### Which of the films with (11-20) faces that contain arsenic meets a set ionisation energy

Using VASP 6.6.1 with HSE06, we calculate the ionisation energy of 10 films with (11-20) faces that contain arsenic one at a time, until one reaches 5.881 eV within 0.030 eV. Structural relaxation was done separately, with PBE. Known values of the band gap, taken from earlier calculations, are given for all candidates in the table.

| candidate | crystal structure | film | band gap (eV) |
|---|---|---|---|
| AlInAsP(11-20) | R3m | 4.1 Å | 2.7 |
| Al3AsP2(11-20) | P3m1 | 9.9 Å | 1.6 |
| GaAlAs2(11-20) | R3m | 4.1 Å | 2.5 |
| In4SbAsP2(11-20) | – | 9 Å, As at the surface | 1.4 |
| Ga2InSbAs2(11-20) | P3m1 | 10.7 Å | 1.3 |
| AlGa2SbAs2(11-20) | P3m1 | 4.2 Å | 2.2 |
| Mg2Sn2As3P(11-20) | – | 9 Å, P at the surface | 1.2 |
| AlIn2As3(11-20) | P3m1 | 4.3 Å | 2.3 |
| Cd2AsBr(11-20) | P3m1 | 9.0 Å | 1.5 |
| Al5B5As8P2(11-20) | – | 9 Å, P at the surface | 1.0 |

Earlier results for films with (11-20) faces that contain arsenic show that those with a larger band gap mostly have a higher ionisation energy. This guides the choice of candidates.

A first run on Mg2Sn2As3P(11-20) yields 5.585 eV.

Below target, so we choose a larger band gap. Cd2AsBr(11-20) (1.5 eV) gives 5.536 eV.

Contrary to the rule of thumb, Cd2AsBr(11-20) moved further from the target. Band gap alone does not decide the outcome, and we carry on. Since the result falls short, the next pick has a larger band gap: AlGa2SbAs2(11-20) at 2.2 eV, yielding 5.642 eV.

Too low. Moving to a larger band gap, we try AlInAsP(11-20) (2.7 eV) and get 6.019 eV.

A straight line through the last two results puts the target at a band gap of about 2.5 eV. Of the candidates left, GaAlAs2(11-20) comes nearest with 2.5 eV, and it gives 5.883 eV.

The search is therefore over: this crystal meets 5.881 eV.